Problem: which of 9 crystals of space group P6_3/mmc that contain phosphorus has an elastic constant C44 of 17 GPa, within 2 GPa? We calculate the elastic constant C44 one candidate at a time, with PBEsol in the unnamed plane-wave code. The table lists the formation energy of each candidate. These values come from earlier calculations.

```
candidate	formation energy (eV/atom)
Pb3BPO3	-1.12
Ba3BPO3	-2.32
Hf2AsP	-1.27
Li2AuP	-0.61
SrPdP	-1.04
Ca3BPO3	-2.42
MgCuP	-0.42
Sr3BPO3	-2.39
Sc2BiP	-1.15
```

Earlier results give us a guide for crystals of space group P6_3/mmc that contain phosphorus. In them, the formation energy and the elastic constant C44 mostly move in opposite directions. So a higher formation energy points to a lower elastic constant C44.

The first candidate is Sc2BiP. Its elastic constant C44 comes out as 62 GPa.

Too high. Next comes MgCuP, with a higher formation energy of -0.42 eV/atom. It yields 17 GPa.

That is close enough to 17 GPa. This crystal is our answer.